Which value of the biaxial strain in the (001) plane brings Ga4As2PN (I-4) to the wanted mean nearest-neighbour distance

My goal was a mean nearest-neighbour distance of 2.146 Å for Ga4As2PN (I-4), within 0.001 Å, by adjusting the biaxial strain in the (001) plane. I did the calculations in VASP at the PBEsol level. Any run I do has to be at one of -1, 0, +1 and +2 %, as no other settings are possible.

The first calculation was at +2 %. It came out at 2.166 Å. The last result was too high, and since stretching a crystal usually moves its atoms apart, +1 % was the sensible next setting. That run gave 2.159 Å. The last two runs, joined by a straight line, point to about -0.9 %. I went with -1 %, the closest I could do, which gave 2.145 Å. That falls within the tolerance, so I did not need further runs. It took three runs in all.